## Which of the crystals of space group P4mm meets a target mean nearest-neighbour distance

Among 13 crystals of space group P4mm, one with a mean nearest-neighbour distance of 2.124 Å within 0.030 Å is the goal. We compute the mean nearest-neighbour distance candidate by candidate with MACE-MPA-0 in MACE 0.3.16. The known mean atomic mass of the candidates is collected in the following table.

| candidate | mean atomic mass (u) |
|---|---|
| HfFeCoNi | 87.99 |
| Ta3SbO10 | 58.90 |
| Al9CuAgIr | 50.54 |
| Ba2SrTi3O9 | 43.32 |
| Al3NiRhRu | 57.27 |
| ZrSnO3 | 51.59 |
| TaSbP2O10 | 37.47 |
| Hf3TiCN3 | 79.67 |
| Al3Ni2Au3 | 98.66 |
| ZrNb2Pb3O9 | 69.51 |
| ScMnBC | 30.68 |
| SrCaTi2O6 | 31.94 |
| TiAlCuRh | 60.33 |

For crystals of space group P4mm, earlier results link a higher mean atomic mass to a larger mean nearest-neighbour distance in most cases, and the search relies on this link.

First in line is TaSbP2O10, with a calculated mean nearest-neighbour distance of 1.756 Å. Too low, so we pick a crystal with a higher mean atomic mass. The choice is Ta3SbO10, at 58.90 u, which gives 1.913 Å. A straight line through the last two results puts the target at a mean atomic mass of about 87.70 u. Of the candidates left, HfFeCoNi comes nearest with 87.99 u, and it gives 2.586 Å. From the last two results, a linear estimate places the target at a mean atomic mass of about 68.02 u. We choose ZrNb2Pb3O9, whose mean atomic mass of 69.51 u is nearest, and obtain 2.134 Å. This meets the target of 2.124 Å, so this crystal is the one sought.